# Finding a crystal with a given Young's modulus among crystals of four elements

We are looking for a crystal among 8 crystals of four elements whose Young's modulus is 215.59 GPa to within 5.00 GPa. The Young's modulus is calculated for one candidate after another, using SevenNet-l3i5 in SevenNet 0.13.0.

Earlier calculations already give the formation energy of each candidate, as listed in the following table.

```json
[
  {"candidate": "NaLiTi4O6 (P-3m1)", "formation energy (eV/atom)": -2.502},
  {"candidate": "TiWSi2Ge2 (F222)", "formation energy (eV/atom)": -0.326},
  {"candidate": "Cu4Au3PdSn4 (Amm2)", "formation energy (eV/atom)": -0.145},
  {"candidate": "TaWMo2P4 (Pmm2)", "formation energy (eV/atom)": -0.746},
  {"candidate": "La2TiSnO6 (R-3)", "formation energy (eV/atom)": -2.795},
  {"candidate": "Sr3Zr2SnO9 (P4/mmm)", "formation energy (eV/atom)": -2.858},
  {"candidate": "MnAl4NiIr2 (Cmmm)", "formation energy (eV/atom)": -0.718},
  {"candidate": "Co2NiIrGe2 (P-4m2)", "formation energy (eV/atom)": -0.124}
]
```

To choose among the candidates, we relied on a trend seen in earlier results for crystals of four elements: a higher formation energy mostly goes with a lower Young's modulus.

The first candidate is Cu4Au3PdSn4, and its Young's modulus comes out as 51.42 GPa. This is too low, so we next take a crystal with a lower formation energy: Sr3Zr2SnO9, whose formation energy is −2.858 eV/atom. It gives 217.50 GPa. This is the crystal we were looking for, so the search ends here after two runs.